Using GPAW and HSE06@PBE, we look for the biaxial strain in the (001) plane at which the calculated minimum direct gap of SiGeN2O (Cm) equals 5.280 eV, allowing a deviation of 0.010 eV. Before these calculations, all structures were relaxed with a different method, PBEsol. You are limited to the settings -1.5, -1, -0.5 and 0 %, and no runs can be made at values in between.

Our first run is at 0 %, and it comes out at 5.146 eV.

Run one took an extreme setting and fell short. Settings on one side are all that is left. Trying -0.5 % gives 5.211 eV.

A linear estimate from the last two runs puts the target at roughly -1.03 %. The nearest setting available is -1 %, which gives 5.285 eV.

The result is within the accepted tolerance, so we can stop.